For InSe (single layer), we seek the biaxial strain in its plane that brings the ionisation energy to 5.87 eV, allowing a deviation of 0.01 eV. The values come from GPAW calculations with PBE. Calculations are available at -1.5, -0.75, 0, +0.75 and +1.5 % and at no other settings.

At -0.75 %, the starting point, the result is 5.99 eV.

Because one result cannot indicate the direction, and this one lies above the target, a second point at +0.75 % is calculated. It comes out at 5.91 eV.

The linear estimate from the last two runs is about +1.50 %, and the nearest available setting, +1.5 %, yields 5.87 eV.

The target of 5.87 eV is thereby met within the tolerance, after three runs in all.

Gathered here, in the order of their execution, are all the runs described in this section.

```
strain (%)  ionisation energy (eV)
-0.75                         5.99
0.75                          5.91
1.5                           5.87
```